The task is to find the strain along [0001] under uniaxial stress that brings the uniaxial stress of CuPt (R-3m) to 5.1 GPa, within 0.5 GPa, using PBE in VASP. Before guessing, remember that the setting can only be -2, -1, +1 and +2 %, because those are the runs we are able to do.

Our first run is at −2 %, and it returns −5.6 GPa. So far the result is too low. We know that more stretching needs more tensile stress. That points us to −1 %, which comes out at −2.7 GPa. If the change were linear, the target would be at about +1.7 %. Nearest to that is +2 %, and the run there gives 5.1 GPa. So we are within the tolerance of the target and can stop here.

Now lining up the runs in the order they were made gives the following table.

```
strain (%),uniaxial stress (GPa)
-2,-5.6
-1,-2.7
2,5.1
```